Which of 12 crystals that contain magnesium has a minimum direct gap of 0.4 eV, within 0.1 eV? We calculate the minimum direct gap one candidate at a time with PBEsol+U in VASP 6.6.1. Geometries were taken from an earlier relaxation with PBE. We already have the mean atomic mass for each crystal, listed below.

```
candidate     structure  mean atomic mass (u)
MgZn3O4            R-3m                 35.56
Mg2HfTiO6        P4/mmm                 37.10
Mg3Zn2O5           R-3m                 28.37
MgTiO3              R-3                 24.03
MgZnCd2O4          P3m1                 47.31
Mg2Zn3Te3Se2        R3m                 78.55
MgZn2Cd3O6           Cm                 49.02
MgZnO2           P4/mmm                 30.42
MgZn3S4            R-3m                 43.59
Mg2HfSnO6            R3                 44.18
MgZn3O4           I-42m                 35.56
MgZnF4          P-42_1m                 27.61
```

Earlier results show a trend for crystals that contain magnesium. A higher mean atomic mass usually comes with a smaller minimum direct gap. We choose candidates with this in mind.

For MgZnO2, the first candidate, the minimum direct gap is 2.7 eV. This is too high, so we pick a crystal with a higher mean atomic mass: MgZn2Cd3O6, at 49.02 u. It gives 0.4 eV. This crystal is the one we were looking for.